The question here is which of 8 crystals of space group P6_3mc has a refractive index of 1.508, to within 0.030. I calculated the refractive index of the candidates one after another with r2SCAN+D3(BJ), using the unnamed plane-wave code. Table 1 lists the minimum direct gap of each candidate, taken from earlier calculations.

```
candidate  minimum direct gap (eV)
CuCSN                          2.7
MgS                            4.2
CdS                            1.6
CuSeCN                         2.2
ZnS                            2.8
CuCNO                          1.8
HfGeO4                         5.2
TiGeO4                         4.9
```

I chose candidates using a trend seen in earlier results for crystals of space group P6_3mc: those with a larger minimum direct gap mostly have a lower refractive index. I began with ZnS and found a refractive index of 2.329. This is too high, so I turned to a crystal with a larger minimum direct gap: HfGeO4, whose minimum direct gap is 5.2 eV. It gave 1.487. This matches the target of 1.508 within the tolerance, so the search ended here after two runs.